**Target formation energy: a search over crystals that contain cerium**

The aim is to find, among 9 crystals that contain cerium, one with a formation energy of −2.6772 eV/atom ± 0.1000 eV/atom. Candidates are calculated one by one with PBEsol in VASP 6.6.1. The volume per atom of each candidate is known from earlier calculations:

```
candidate           volume per atom (Å³)
CeTl3F6 (Fm-3m)                   22.381
CeSnO4 (C2/c)                     12.850
CeGeO4 (I4_1/a)                   11.925
CeO2 (fluorite)                   13.106
Ba2CeWS6 (P4/mmm)                 24.878
CeNi2Si2 (I4/mmm)                 15.010
CeRh2P2 (P4/nmm)                  15.890
Li3Ce2Ag (R-3m)                   20.651
CeIn3Ag2Rh (P-4m2)                21.905
```

Among crystals that contain cerium, earlier results link a larger volume per atom to a higher formation energy in most cases. We use this to choose.

The search begins with CeIn3Ag2Rh. The calculated formation energy is −0.1809 eV/atom. Too high. Next is CeGeO4, whose volume per atom is smaller at 11.925 Å³. The result is −2.6242 eV/atom. That is within the tolerance, so this crystal is the one sought. The search took two runs.